Among 12 crystals of three elements, one was sought with an effective hole mass of 1.684 mₑ, within 0.060 mₑ. The optB88-vdW calculations, run in CP2K, took one candidate at a time. Previous calculations supplied the starting point, namely the band gap of each candidate, listed here.

| candidate | structure | band gap (eV) |
|---|---|---|
| Rb4IBr3 | Pm-3m | 3.98 |
| CsYS2 | R-3m | 2.25 |
| HfGeN2 | R-3m | 0.55 |
| HfNF | Pmn2_1 | 2.80 |
| Mg5ZnO6 | Cmmm | 2.68 |
| GaBAs2 | P-4m2 | 0.54 |
| Sc2Ge2Te5 | Cm | 0.78 |
| BaTiO3 | P4mm | 1.73 |
| Ba3PbS4 | Pm-3m | 1.82 |
| MgZn3Te4 | P3m1 | 1.08 |
| Ti2CO2 | I-4m2 | 0.97 |
| MgBrF | P6_3/mmc | 3.54 |

Previous calculations on crystals of three elements had shown a tendency for the effective hole mass to be larger when the band gap was larger. That tendency guided which candidate came next.

The first candidate was GaBAs2, with an effective hole mass of 0.132 mₑ. With the result too low, the next pick was CsYS2, whose band gap was larger at 2.25 eV. It gave 0.569 mₑ. The value was too low, pointing to a larger band gap. The next candidate, MgBrF with 3.54 eV, gave 1.713 mₑ. This was the crystal in question, since its value lay within the tolerance of the target.